The aim was to find which of 13 crystals of space group R3m had a band gap of 1.01 eV, within 0.10 eV. The band gap was calculated for one candidate at a time with r2SCAN+D3(BJ) in VASP. Before these calculations, the structures had been relaxed with PBEsol. Each candidate's mean atomic mass, known beforehand, is given in the table below.

| candidate | mean atomic mass (u) |
|---|---|
| GePb2C | 124.8 |
| GaSbAsN | 70.1 |
| Ga2BiAs | 105.8 |
| CaSnNCl | 52.1 |
| ZnHg4Se5 | 126.3 |
| Al3GaSb4 | 79.7 |
| Al6GaN7 | 23.5 |
| Cu2AgSn | 88.4 |
| Ga3In2As5 | 81.3 |
| Ga2In3P5 | 63.9 |
| MgAlGaO4 | 26.4 |
| InGaZnO4 | 44.8 |
| BaSnNCl | 76.4 |

Previous results for crystals of space group R3m indicated that the band gap mostly fell as the mean atomic mass rose, those with a higher mean atomic mass having a smaller band gap. The search followed this.

Al6GaN7 came first and gave a band gap of 3.42 eV. Too high, so the search moved to a higher mean atomic mass, choosing Ga3In2As5 at 81.3 u. It gave 0.22 eV. From the last two results, a linear estimate placed the target near a mean atomic mass of 67.0 u. The candidate closest to this, GaSbAsN with 70.1 u, gave 0.00 eV. With GaSbAsN, the result moved away from the target despite its mean atomic mass. The rule of thumb did not hold here, and the search went on. Since the value fell short of the target, CaSnNCl, with its lower mean atomic mass of 52.1 u, was taken next, giving 2.03 eV. A linear estimate from the last two results pointed to a mean atomic mass of about 61.1 u. The nearest remaining candidate was Ga2In3P5 (63.9 u), which gave 1.03 eV. This one fell within the tolerance and was taken as the result of the search for 1.01 eV.